Finding the biaxial strain in the (001) plane that gives Cs2BrCl (C2/m) a desired density

The question addressed here is at which biaxial strain in the (001) plane the density of Cs2BrCl (C2/m) reaches 3.34 g/cm³, within 0.01 g/cm³, and it is answered by PBE calculations in VASP 6.6.1. Calculations are available only at -0.8, 0, +0.8 and +1.6 %, so the answer can be given only in terms of these settings.

The first setting tried is -0.8 %, which gives 3.38 g/cm³. The present value is too high. Given that stretching a crystal usually lowers its density, the appropriate step is towards +0.8 %, and the run at that setting returned 3.31 g/cm³. A straight line through the last two runs reaches the target at about +0.11 %. The nearest available setting is 0 %, which gives 3.34 g/cm³. With this value inside the tolerance, the search is complete, having taken three runs in total.